Searching crystals that contain indium for a chosen formation energy

This part looks for a crystal among 15 crystals that contain indium whose formation energy is -0.503 eV/atom, with a tolerance of 0.070 eV/atom. Candidates are calculated one after the other with PBEsol, using VASP 6.6.1.

For each candidate, the volume per atom has been calculated before, and the values are given in the table below.

| candidate | structure | volume per atom (Å³) |
|---|---|---|
| YSc6InN8 | C2/m | 11.788 |
| MgInSe2I | P2/m | 28.391 |
| V2CrInO8 | C2/m | 12.447 |
| YAlInP3 | I4mm | 19.692 |
| AlGaIn4As3P3 | Cm | 24.926 |
| Al3In3Sb4As2 | P3m1 | 29.740 |
| In3Sb2As | Imm2 | 32.409 |
| Al2In2SeS3 | Pm | 22.171 |
| In4Ag | C2/m | 23.345 |
| In2Ag2Au3Sn3 | Pm | 21.992 |
| AlInPBr | Pm | 24.724 |
| LaInAu2O4 | C2/m | 16.892 |
| Al3Ga2InAs2P4 | Cm | 21.922 |
| Ga4In3AgS8 | P4/m | 21.643 |
| InAs | Pa-3 | 25.615 |

Earlier results for crystals that contain indium show that those with a larger volume per atom mostly also have a higher formation energy. This was used to guide the choice of candidates.

The search starts with In4Ag, which gives 0.017 eV/atom. Since the result is above the target, a crystal with a smaller volume per atom is chosen next. This is YAlInP3, whose volume per atom is 19.692 Å³, and it gives -0.562 eV/atom. Since this lies within the tolerance, this crystal is the one being searched for.